Take Al5NiAg2 (Pmm2). We change its biaxial strain in the (001) plane until the density of states near the Fermi level is 0.356 states/eV per atom, within 0.004 states/eV per atom. The calculations are PBE, done in GPAW 26.7.0. One point on the geometry. The structures come from an earlier relaxation with PBEsol. The catch is that runs exist for -2.4, -1.2, 0, +1.2 and +2.4 % and for nothing in between.

Start with +1.2 %. The value comes out at 0.336 states/eV per atom. Too low. With only one point, the direction is unclear. A second run at 0 % gives 0.358 states/eV per atom. This is close enough to 0.356 states/eV per atom. We are done, after two runs. Exactly 0.356 states/eV per atom would lie near +0.11 %. That follows from interpolating between the runs.